The question is which biaxial strain in the (0001) plane brings the in-plane stress of GdYO2 (R3m) to -3.889 GPa, within 0.300 GPa. It is answered with MACE-MPA-0 in MACE 0.3.16. The data set covers -2, -1, +1 and +2 % and no other settings.

At +1 %, the first run gives 1.628 GPa. The last value was too high. It is known that more stretching needs more tensile stress. The next run therefore uses -2 %, and the result is -3.701 GPa. That is within the tolerance. In total the search took two runs.